The task is to determine the strain along [0001] under uniaxial stress that brings the density of TiFe2 (P6_3/mmc) to 6.94 g/cm³ within 0.01 g/cm³. All runs use SevenNet-l3i5 in SevenNet. Only the settings 0, +1.2, +2.4 and +3.6 % can be run.

Starting at 0 %, the calculation gives 7.03 g/cm³.

The current value is too high. Since stretching a crystal usually lowers its density, the next run uses +2.4 %. It gives 6.94 g/cm³.

The target of 6.94 g/cm³ is met within tolerance, and the search stops here.